Our question is which of 11 films with (10-10) faces has a surface energy equal to 0.6 J/m², within a tolerance of 0.1 J/m². We answer it by calculating one candidate at a time, with PBE in the unnamed code. Earlier calculations have already given the mean nearest-neighbour distance of every candidate. These values are collected in the following table.

\begin{tabular}{lrrr}
\hline
candidate & crystal structure & film & mean nearest-neighbour distance (Å) \\
\hline
VMoN2(10-10) & P6\_3/mmc & 9.7 Å & 2.059 \\
La2Sn(10-10) & P6\_3/mmc & 14.7 Å & 3.231 \\
HfN(10-10) & NiAs type & 8.2 Å & 2.222 \\
CoRh(10-10) & R-3m & 4.6 Å & 2.459 \\
MgIn5(10-10) & P-62m & 15.1 Å & 3.203 \\
Cd6TeSe2S3(10-10) & P31m & 13.0 Å & 2.573 \\
NiCu3Pt2(10-10) & P-3m1 & 7.0 Å & 2.522 \\
Sc2VN3(10-10) & P-3m1 & 13.3 Å & 2.082 \\
Zr3HfNb2C3N3(10-10) & P31m & 14.3 Å & 2.192 \\
PtBi2(10-10) & P31m & 11.6 Å & 2.761 \\
HfNbAlC(10-10) & P-3m1 & 5.5 Å & 2.318 \\
\hline
\end{tabular}

Earlier results for films with (10-10) faces show that those with a larger mean nearest-neighbour distance mostly have a lower surface energy. We use this trend to guide our choice.

We begin with Zr3HfNb2C3N3(10-10). Its surface energy comes out as 2.8 J/m². The result exceeds the target. Following the rule of thumb, we move to a larger mean nearest-neighbour distance and calculate MgIn5(10-10), whose mean nearest-neighbour distance is 3.203 Å. The result is 0.3 J/m². This is too low, so we next choose a crystal with a smaller mean nearest-neighbour distance: PtBi2(10-10), whose mean nearest-neighbour distance is 2.761 Å. It gives 0.6 J/m². We have found a suitable crystal: PtBi2(10-10), with 0.6 J/m². This took three runs altogether.